A search over crystals of four elements for a target density

Take 14 crystals of four elements. We look for a density of 3.730 g/cm³, with a tolerance of 0.300 g/cm³. We calculate one crystal after another with MACE-MPA-0 in MACE 0.3.16.

For each candidate, the mean atomic mass is already known. Here it is:

| candidate | structure | mean atomic mass (u) |
|---|---|---|
| LuNiPtSi2 | I4mm | 97.0 |
| Al2GaInO6 | P-3m1 | 33.5 |
| Al2GaIn9As12 | Cm | 85.7 |
| Fe2CuAuSb2 | P-4m2 | 102.6 |
| TaWMo2C4 | P3m1 | 75.6 |
| EuTlSeS | R3m | 116.8 |
| LaCrTeO6 | P-31m | 46.1 |
| Mg3HgSe2S2 | Amm2 | 61.9 |
| LaNbPb2O6 | C2/m | 74.2 |
| BaCdAs2O7 | P-1 | 46.5 |
| Y2AlGa2N5 | I4mm | 41.4 |
| Mn2CoCuGe2 | P-6m2 | 62.9 |
| ZrHf3Si2C2 | Pm | 88.4 |
| Mg2AgH3O | P4/mmm | 25.1 |

Here is a rule of thumb for crystals of four elements. When the mean atomic mass is higher, the density is mostly higher, too. Earlier results support this, and we use it to choose.

1. First up is Al2GaInO6, which gives 5.273 g/cm³.
2. That is too high. So we want a crystal whose mean atomic mass is lower. We take Mg2AgH3O, with a mean atomic mass of 25.1 u. It gives 3.571 g/cm³.

This is close enough to 3.730 g/cm³. So this crystal is the one we wanted.